Search over share of Cu replaced by Ag for a target lattice parameter a of LuInCu2 (Heusler)

I searched for the share of Cu replaced by Ag that gave LuInCu2 (Heusler) a lattice parameter a of 6.6766 Å within 0.0050 Å, calculating each setting with PBE in VASP. Only the settings 0, 6.25, 12.5 and 25 % were available for runs, so I could not check anything in between.

The first run, at 0 %, gave 6.5721 Å. The result from the first run, made at an end setting, was too low. Because no setting existed past that end, the search could only continue in one direction, and 6.25 % gave 6.5980 Å.

From a linear estimate based on the last two runs, the target lay at about 25.2 %. I used 25 %, the nearest setting available, and got 6.6736 Å. With that run inside the tolerance, the search was complete after three runs.

The table below lists every run from above, in the order it was made.

| share replaced (%) | a (Å) |
|---|---|
| 0 | 6.5721 |
| 6.25 | 6.5980 |
| 25 | 6.6736 |